The aim is to find the share of Mg replaced by Ca that gives MgC2 (P4_2/mnm) a refractive index of 1.98, within 0.01. This is worked out with a series of calculations using PBEsol in the unnamed plane-wave code. The possible settings are 0, 25, 50, 75 and 100 %. Runs at other values are not an option.

The first run, at 100 %, gives 1.96.

The opening run sat at one end of the range of settings, and its value was too low. With only one direction left to explore, we move to 50 %, which produces 2.00.

The linear estimate from the last two runs is about 75 %. The nearest setting to that is 75 %, and the run there gives 1.98.

With this result inside the tolerance, the search is complete after three runs.

The table below lists every run described above, in the order in which they were made.

| share replaced (%) | long-wavelength refractive index |
|---|---|
| 100 | 1.96 |
| 50 | 2.00 |
| 75 | 1.98 |